We searched 11 crystals that contain silicon for one with an electronic permittivity of 2.242, within 0.100. Each candidate was calculated in turn with PBEsol in VASP. Earlier calculations give the minimum direct gap of every candidate. These values are listed below.

```
candidate,structure,minimum direct gap (eV)
Si5GeN8,R-3m,2.334
SiSn3C4,P-43m,1.712
Mg2TiSiO6,Cm,3.772
ZrSiO4,P4/nbm,3.517
Si3SnO8,C2/m,3.317
Rb2SiF6,Fm-3m,7.274
ZrHfSiGeO8,I-4m2,4.831
SiO2,P2_13,5.670
CdSi2SnO6,C2/c,3.150
LuScSi2O7,C2,4.853
ZrHfSiGeO8,I-4,4.460
```

Earlier results for crystals that contain silicon show that those with a larger minimum direct gap mostly have a lower electronic permittivity. We used this to guide the choice.

For LuScSi2O7, the first candidate, the electronic permittivity is 3.424. The value is too high. The next candidate, SiO2, has a larger minimum direct gap of 5.670 eV and gives 2.213. Its value matches 2.242 within the tolerance, so this crystal is the one we looked for.